### Finding the share of Sb replaced by P that gives Al4SbAs3 (Pmm2) the wanted lattice parameter b

Our question is this: which share of Sb replaced by P brings the lattice parameter b of Al4SbAs3 (Pmm2) to 8.2494 Å, to within 0.0200 Å? To find out, we run calculations with PBE in the unnamed plane-wave code. Only the settings 0, 33.3, 66.7 and 100 % can be used for the runs, so we have to pick from this list.

The first run, at 33.3 %, gives 8.1993 Å. That is too low, and one run alone does not tell us which way to go, so we make a second run at 66.7 %. It gives 8.1116 Å. A linear estimate based on the last two runs points to about 14 %. At 0 %, the nearest available setting, the result is 8.2883 Å. The settings 0 % and 33.3 % are neighbours, and the target of 8.2494 Å lies between their results, but neither result is within the tolerance. The closest is 0 %, with 8.2883 Å. A straight line between the two results reaches the target at about 15 %.